Here the question is which of 13 crystals of space group P-31c gives a band gap of 6.34 eV. A deviation of 0.30 eV is allowed. The band gap is calculated candidate by candidate, using PBE in Quantum ESPRESSO.

Each candidate comes with a known mean atomic mass. The values are listed here.

| candidate | mean atomic mass (u) |
|---|---|
| LiMgAlF6 | 19.1 |
| Li2MnF6 | 20.3 |
| BaLiGaF6 | 36.4 |
| Cu5HgSbO6 | 56.6 |
| CaLiInF6 | 30.6 |
| CaLiVF6 | 23.5 |
| K2TaNbO6 | 44.8 |
| Ag5HgSbO6 | 73.7 |
| SrGeTeS6 | 53.4 |
| CaLiGaF6 | 25.6 |
| CaLiAlF6 | 20.9 |
| Au5HgSbO6 | 107.9 |
| Ta6CN2 | 125.1 |

Earlier results cover crystals of space group P-31c. In them, the band gap is mostly smaller where the mean atomic mass is higher. This helps decide which candidate to try. The first candidate is Cu5HgSbO6. Its band gap comes out at 0.00 eV. This lies below the target. A lower mean atomic mass should help. LiMgAlF6 is taken next, with a mean atomic mass of 19.1 u. The result is 7.62 eV. Use a straight line through the two latest results. It suggests a mean atomic mass of about 25.4 u. The nearest candidate left is CaLiGaF6, at 25.6 u. It gives 6.40 eV. That is close enough to 6.34 eV. So this crystal is the answer. It took three runs.